### Which of the films that contain aluminium has the required electron affinity

Using PBEsol in Quantum ESPRESSO 7.5, we calculate the electron affinity of 13 films that contain aluminium one by one until we find a value within 0.1 eV of 5.1 eV. From earlier calculations, the band gap of each candidate is already known:

```
candidate           crystal structure                    film  band gap (eV)
Al2Ga2InP5(100)                 I-4m2                   7.8 Å           1.05
Al2GaAs2P(100)                   Imm2                   4.0 Å           1.81
YScAl2N4(11-20)                  R-3m                   7.8 Å           0.76
AlIn2SbAs2(11-20)                P3m1                   8.6 Å           0.97
Al2O3(0001)                         –  9 Å, Al at the surface           4.86
AlAgO2(11-20)                P6_3/mmc                   4.3 Å           1.54
Al3Ga2As2P3(010)                   Cm                   5.9 Å           0.30
GaAl3N4(010)                       Cm                   6.3 Å           2.54
Al4GaSb2P3(11-20)                 R3m                   8.1 Å           0.81
AlGa2In2As5(11-20)                R3m                   6.2 Å           0.28
AlGa4Sb5(11-20)                   R3m                   8.7 Å           0.55
YAl2N3(110)                    Cmc2_1                   5.0 Å           1.75
AlN(001)                    rock salt                  14.2 Å           3.43
```

For films that contain aluminium, previous results indicate that the electron affinity mostly falls as the band gap rises: a larger band gap tends to mean a smaller electron affinity. The choice of candidate follows this trend.

Run 1: Al2O3(0001), giving 1.8 eV.

Since the value is too low, the next choice is Al2Ga2InP5(100), whose band gap of 1.05 eV is smaller. It yields 4.3 eV.

The result falls short, so we pick Al3Ga2As2P3(010), with a smaller band gap of 0.30 eV. Its result is 5.1 eV.

This is close enough to the target, and the search among the candidates ends here after three runs.